**Finding the biaxial strain in the (001) plane that gives AlGa2P3 (I-4m2) a chosen volume per atom**

The question here is which biaxial strain in the (001) plane brings the volume per atom of AlGa2P3 (I-4m2) to 20.573 Å³, with a tolerance of 0.030 Å³. The runs were done with r2SCAN in GPAW. Keep in mind that runs can be done only at -2.4, -1.6, -0.8 and 0 %.

Starting at −1.6 %, we get 20.206 Å³. The current result is too low. We know that stretching a crystal usually gives it more volume, so we move to −0.8 %, and the value there is 20.388 Å³.

A straight line through the last two runs reaches the target at about +0.01 %. The nearest available setting is 0 %, which gives 20.566 Å³. This is within the tolerance, so the search ends here.